**Volume per atom of Ca2GeSnF8 (P4mm) as a function of pressure**

The pressure is sought at which the volume per atom of Ca2GeSnF8 (P4mm) comes to 13.16 Å³, to within 0.05 Å³. Runs use r2SCAN+rVV10 with the unnamed plane-wave code. The answer is limited to the computed settings, which are 0, 1, 2, 3 and 4 GPa.

The first run, at 0 GPa, gives 13.73 Å³. The current result is too high, and pressure lowers the volume per atom. The search therefore moves to 2 GPa. This gives 13.13 Å³. The result lies within the tolerance, and the search stops here. Interpolating between runs gives about 1.90 GPa for exactly 13.16 Å³.